For LiCo3O6 (C2/m), the biaxial strain in the (001) plane is adjusted until the strain normal to the plane comes to 1.57 %, within 0.20 %. The strain normal to the plane is calculated with vdW-DF-C09 in SIESTA 5.4.2. Runs are available only at -2, -1, +1 and +2 %.

The first setting is +1 %. It gives -0.73 %.
So far the result is too low. Because a crystal that is stretched in a plane usually gets thinner across it, the search moved to -1 %. That run gave 0.86 %.
A linear estimate from the last two runs puts the target near -1.9 %. The closest setting is -2 %, which gives 1.66 %.
The search finished after three runs. The last result is within the tolerance.

All runs are listed below in the order they were made.

```
strain (%),normal strain (%)
1,-0.73
-1,0.86
-2,1.66
```